At which biaxial strain in the (0001) plane does the density of NbWSe4 (P-3m1) come to 7.81 g/cm³, within 0.01 g/cm³? We answer this with rev-vdW-DF2 runs in VASP. We can run the calculations only at -2.4, -1.6, -0.8 and 0 %.

First run at 0 %: 7.71 g/cm³. The value so far is too low. Since stretching a crystal usually lowers its density, the next run moves to -1.6 %, which gives 7.91 g/cm³. We fit a straight line to the last two runs, which hits the target near -0.80 %. The run at -0.8 %, closest to that, gives 7.81 g/cm³. This is within the tolerance, so the search stops here.